## Effect of biaxial strain in the (0001) plane on the mean nearest-neighbour distance of ScMn2InO6 (P-3m1)

The target is a mean nearest-neighbour distance of 1.9526 Å for ScMn2InO6 (P-3m1), within 0.0006 Å. To find the biaxial strain in the (0001) plane that gives it, runs with PBEsol in VASP 6.6.1 were made. Runs are restricted to -3.6, -2.4, -1.2 and 0 %, and no intermediate settings can be computed.

At -1.2 %, the first run gives 1.9569 Å. Because stretching a crystal usually moves its atoms apart, a value that is too high calls for a move toward -3.6 %. The run there gives 1.9452 Å. The last two runs, joined by a straight line, point to about -2.1 %. Taking the nearest setting, -2.4 %, gives 1.9528 Å. The target of 1.9526 Å is met within the tolerance, and no further runs are needed.